## Finding the pressure that gives In3Sb2As (Imm2) a target lattice parameter b

We look for the pressure at which In3Sb2As (Imm2) has a lattice parameter b of 13.21 Å, within 0.02 Å, and run PBEsol calculations in VASP to find it. Runs exist only at the following settings: 0, 1, 2 and 4 GPa.

The first run, at 0 GPa, gives 13.54 Å.

So far the result is too high. Because pressure usually shortens the lattice parameters, the next run uses 2 GPa and obtains 13.36 Å.

The last two runs, joined by a straight line, point to about 3.7 GPa. The closest available setting, 4 GPa, gives 13.22 Å.

This lies within the tolerance, so the search stops.